The aim is to find, among 16 films that contain oxygen, one with an electron affinity of 2.6 eV, within 0.2 eV. We calculate the electron affinity for one candidate at a time with PW91 in VASP. These calculations start from structures that were relaxed with PBEsol beforehand.

Here is the band gap for each candidate, taken from earlier calculations.

| candidate | crystal structure | film | band gap (eV) |
|---|---|---|---|
| ZrSiO4(110) | F-43m | 11.7 Å | 1.0 |
| TiTaO4(110) | I4_1md | 9.5 Å | 0.2 |
| AlAgO2(11-20) | P6_3/mmc | 7.2 Å | 1.6 |
| BeO(10-10) | wurtzite | 18.7 Å | 5.7 |
| HfSiO4(110) | I4_1/amd | 4.6 Å | 4.1 |
| SnSiO4(100) | P-42_1m | 8.9 Å | 2.0 |
| AlNO4(001) | P2_1 | 7.9 Å | 1.8 |
| ZrTiO4(100) | Pmma | 9.7 Å | 2.2 |
| SiO2(100) | P4_12_12 | 7.6 Å | 5.5 |
| YTaO4(010) | P2/c | 16.3 Å | 4.1 |
| MgZr2O5(001) | Cmcm | 10.4 Å | 3.8 |
| SiSnSeO3(010) | – | 9 Å, Se at the surface | 0.7 |
| GeSnO4(010) | P2_1/c | 9.3 Å | 1.8 |
| YNbO4(001) | P2/c | 13.1 Å | 3.3 |
| ScAlO3(11-20) | R3c | 10.1 Å | 3.9 |
| LiTaO3(11-20) | R3c | 10.3 Å | 3.5 |

Among films that contain oxygen, a larger band gap has mostly gone with a smaller electron affinity in earlier results, and the search uses that as a guide.

First up is HfSiO4(110). Its electron affinity comes out at 3.9 eV. That is too high, so next comes a crystal with a larger band gap: SiO2(100), at 5.5 eV. It gives 2.5 eV. The search ends with SiO2(100), at 2.5 eV, which meets the target of 2.6 eV.